Search over biaxial strain in the (0001) plane for a target density of states near the Fermi level in MnNiGe (P6_3/mmc)

The biaxial strain in the (0001) plane is sought at which MnNiGe (P6_3/mmc) has a density of states near the Fermi level of 0.642 states/eV per atom (tolerance 0.006 states/eV per atom). Runs are done with LDA in GPAW. Prior to these calculations, all structures had been relaxed with PBE. Calculations are restricted to the settings -3, -2, -1 and 0 %.

The first run, at 0 %, gives 0.724 states/eV per atom. Setting -2 % was chosen next. The first run, at the end of the available range, had given a value above the target, which leaves only settings on one side. The run with -2 % gives 0.639 states/eV per atom. The search ends here, since the result is close enough to the target. Total: two runs. Interpolation gives approximately -1.93 % for an exact value of 0.642 states/eV per atom.